**Matching a wanted minimum direct gap among crystals of four elements**

The search covers 12 crystals of four elements. The goal is a minimum direct gap of 3.2 eV, within 0.1 eV. One by one, candidates get a PBEsol calculation in the unnamed plane-wave code. Earlier calculations supply one number per candidate: its mean nearest-neighbour distance. The table gives these numbers.

```
candidate	structure	mean nearest-neighbour distance (Å)
BaSrTi2O6	Fm-3m	2.13
YSc2InN4	I-4m2	2.24
LiCuBrCl	P3m1	2.36
MgZn2Hg2Te5	I-4m2	2.71
HfPbBi2O6	Pmm2	2.13
Na4SeSO8	F222	1.79
BaZrGa2O6	P4/mmm	2.05
Ba2ZrPbO6	Fm-3m	2.26
K2Ge2Pb2O7	P-3	1.98
SrZr2PbS6	Pmm2	2.54
LuYIn2O6	Imm2	2.12
GePbB2O6	R-3	1.55
```

Earlier results for crystals of four elements show a pattern. Those with a larger mean nearest-neighbour distance mostly have a smaller minimum direct gap. This guides the choice of the next candidate.

The first candidate is MgZn2Hg2Te5. Its minimum direct gap comes out at 0.3 eV. The result is below the target. We turn to a crystal with a smaller mean nearest-neighbour distance: K2Ge2Pb2O7, at 1.98 Å. Its result is 3.2 eV. The result is within the tolerance of the target value. This crystal is the answer.